Which biaxial strain in the (0001) plane gives Ga3InTeSe3 (P3m1) a minimum direct gap of 0.67 eV, within 0.02 eV? Calculations with PBE+D3 in GPAW settle this. A relaxation with PBE+D3(BJ) provides the crystal structures for these calculations. We can run the calculations only at -1.5, -0.75, 0 and +0.75 %.

Starting at 0 %, we obtain 0.38 eV. Since the value is too low and one point gives no direction, we add a run at +0.75 %, which yields 0.25 eV. Fitting a straight line to the last two runs puts the target near −1.67 %. We take −1.5 %, the closest setting, which yields 0.67 eV. This lies within the tolerance, so the search stops here after three runs.